For AlP (zinc blende), the biaxial strain in the (110) plane giving a density of 2.37 g/cm³ within 0.01 g/cm³ is located with PET-OMat-S calculations in UPET. Calculations are available only at -3, -2, -1 and 0 %.

A first run at 0 % gives 2.30 g/cm³.

The current value is too low, and stretching a crystal usually lowers its density. Accordingly, -2 % is tried next and yields 2.37 g/cm³. This meets the target within tolerance, which ends the search.